Finding a crystal with a given mean nearest-neighbour distance among crystals that contain silver

Here is our question. Which of 12 crystals that contain silver has a mean nearest-neighbour distance of 2.856 Å, within 0.040 Å? We calculate the mean nearest-neighbour distance for one candidate at a time, using MACE-MPA-0 in MACE.

Each candidate has a known mean atomic mass. The following table lists them.

| candidate | structure | mean atomic mass (u) |
|---|---|---|
| Co6NiAg | P-6m2 | 65 |
| ZrAlAg2BO6 | R3m | 40 |
| Mg6AgAu | P4/mmm | 56 |
| Na5Ag3O4 | I4/mmm | 42 |
| AgAuSn3 | C2 | 132 |
| Al3Ni2Ag3 | P4mm | 65 |
| InCuAgPd | F-43m | 98 |
| Cu2AgRu | I-4m2 | 84 |
| AlCu2Ag | Heusler | 65 |
| NaAgGeO3 | Pmm2 | 42 |
| Al3Ag | I4/mmm | 47 |
| Mn2Ni3Ag3 | P-4m2 | 76 |

Here is a useful pattern from earlier results. Among crystals that contain silver, the mean nearest-neighbour distance is mostly larger when the mean atomic mass is higher. This guides the search. The first candidate is Co6NiAg. Its mean nearest-neighbour distance comes out as 2.490 Å. The result is below what we want. We turn to InCuAgPd, which has a higher mean atomic mass of 98 u. Its calculation gives 2.784 Å. This falls short of the target. Next we look for a higher mean atomic mass. We take AgAuSn3, whose mean atomic mass is 132 u. It yields 2.857 Å. So this crystal matches the target of 2.856 Å. We can stop the search now.